The question is which biaxial strain in the (001) plane brings the strain normal to the plane of CoNi4Si10 (Immm) to −2.467 %, within 0.200 %. Calculations with PET-OMat-S in UPET answer it. The available settings are -2.4, -1.2, +1.2 and +2.4 %. No others can be run.

First setting: −1.2 %. Result: 1.155 %. The value so far is too high. It is known that a crystal that is stretched in a plane usually gets thinner across it. This points to +1.2 %. The run there gave −1.297 %. Fitting a straight line to the last two points puts the target at about +2.3 %. The run at +2.4 %, the nearest option, gives −2.456 %. This is close enough to −2.467 %. The search is complete.